The task is to find, among 9 crystals that contain nitrogen, a crystal with a minimum direct gap of 2.51 eV, give or take 0.09 eV. Calculations with r2SCAN, carried out in VASP, are made for one candidate after another. Before the search begins, it helps to recall the mean nearest-neighbour distance of each candidate, which earlier calculations have already provided. These values are given in the following table.

```
candidate,mean nearest-neighbour distance (Å)
BN (rock salt),1.75
Ca2AuN (Heusler),2.91
Y6ScInN8 (P2/m),2.39
Sc3InN4 (I4/mmm),2.25
Sc2AlInN4 (Cm),2.16
InAlN2 (C2/m),2.13
Si2Ge3SnN8 (Pm),1.80
CaCd2C3N6 (C2/m),1.52
YSc2Al2N5 (C2/m),2.13
```

Among crystals that contain nitrogen, a larger mean nearest-neighbour distance has mostly gone together with a smaller minimum direct gap in earlier results, and the search uses this to decide which candidate to try. The first candidate is Sc2AlInN4, and its minimum direct gap comes out as 1.94 eV. Because the last value is too low, the next candidate should have a smaller mean nearest-neighbour distance. InAlN2, at 2.13 Å, is chosen and yields 2.51 eV. With that, the search is over, since this crystal matches the target within the tolerance after two runs.